**Finding the biaxial strain in the (0001) plane that gives NbSe2 (P6_3/mmc) a chosen in-plane stress**

We want the biaxial strain in the (0001) plane that brings the in-plane stress of NbSe2 (P6_3/mmc) to 2.03 GPa, to within 0.20 GPa. Calculations with r2SCAN+D3(BJ) in VASP 6.6.1 are used to find it. The available settings are -1, -0.5, +0.5 and +1 %. Calculations at any other setting cannot be requested.

Our first setting is −0.5 %. The result is −1.02 GPa. So far the result is too low, and more stretching needs more tensile stress. The search therefore moves to +1 %, on the side that corrects this, and obtains 1.95 GPa. Since this is close enough to 2.03 GPa, within the tolerance, no further runs are needed. The search took two runs in total.